## Protocol: the share of Be replaced by Hf needed for a target mean nearest-neighbour distance of Be (hcp)

The question is at which share of Be replaced by Hf the mean nearest-neighbour distance of Be (hcp) reaches 2.86 Å, within 0.04 Å. I answer it with PBEsol calculations in VASP. I can run the calculations only at the following settings: 0, 12.5, 50, 75 and 100 %.

My first calculation is at 100 %, with a result of 3.09 Å. Because the starting setting was already at the edge of the range and its result was too high, the search can only move in one direction. I take 75 % and obtain 2.87 Å. The run at 75 %, with 2.87 Å, meets the target of 2.86 Å. The search is finished after two runs.